At which strain along [001] under uniaxial stress does Bi2SeO2 (I4/mmm) reach a mean nearest-neighbour distance of 2.5344 Å, within 0.0004 Å? I worked this out with PBEsol calculations in SIESTA. Runs are possible at -1.5, -0.75, 0, +0.75 and +1.5 % and at no setting in between.

The first run, at 0 %, gave 2.5303 Å.

With the current value too low, and given that stretching a crystal usually moves its atoms apart, the sensible next step was +0.75 %. It produced 2.5324 Å.

A linear estimate from the last two runs gives about +1.46 %. Running at +1.5 %, the nearest setting available, gave 2.5344 Å.

This lands close enough to the target of 2.5344 Å, and the search ended after three runs.